Runs with HSE06@PBE in GPAW 26.7.0 are used to find the biaxial strain in the (110) plane at which Lu2CdSe4 (spinel) reaches a minimum direct gap of 1.417 eV. A deviation of up to 0.005 eV is accepted. The structures used here come from an earlier relaxation with PBEsol. Calculations are available only at 0, +0.5, +1 and +1.5 %.

The starting point is +0.5 %. There the value is 1.448 eV. The value so far is above the target. The direction of change is not yet known. A second run at +1 % gives 1.417 eV. The tolerance is met. The search took two runs in total.